For GaP (wurtzite), the strain along [0001] under uniaxial stress is adjusted until the calculated volume per atom lies within 0.010 Å³ of 20.807 Å³. All runs use MACE-MPA-0 in MACE 0.3.16. The set of permitted settings is restricted to -2.4, -1.6, -0.8 and 0 %.

Starting at 0 %, the result is 20.991 Å³. Present result: too high. Relevant relation: stretching a crystal usually gives it more volume. Next setting: -0.8 %. Result at -0.8 %: 20.897 Å³. A straight line through the two most recent runs puts the target at roughly -1.57 %. The next run uses -1.6 %, the closest possible setting, and yields 20.803 Å³. With this result the target of 20.807 Å³ is reached within the tolerance, and the search stops.